Which of 11 crystals that contain tungsten has a minimum direct gap of 3.10 eV, within 0.09 eV? The minimum direct gap is calculated with PBEsol in GPAW, one candidate at a time. Structures come from a prior relaxation with PBE. The candidates and their known mean atomic masses:

```
candidate	structure	mean atomic mass (u)
WSe3	P4/ncc	105.2
Cs2HfWCl6	P-3m1	84.1
WPbO4	P2_1/c	75.8
NbCuWO6	R3	48.5
Li2TiWO6	Pmm2	34.2
WO3	P1	58.0
Li2HfWS6	R3	56.9
W2MoO9	Cmmm	50.6
Li2HfWSe6	R3	85.0
Al5GaWO12	P1	30.6
Tl6WO6	R-3	115.9
```

In earlier results for crystals that contain tungsten, those with a higher mean atomic mass mostly have a smaller minimum direct gap. The choice of candidate follows this trend.

The first candidate is W2MoO9, with a minimum direct gap of 0.93 eV. The value falls short of the target, which points to a lower mean atomic mass. Al5GaWO12, with 30.6 u, gives 3.04 eV. That matches the target of 3.10 eV, so this is the crystal sought. The search ends after two runs.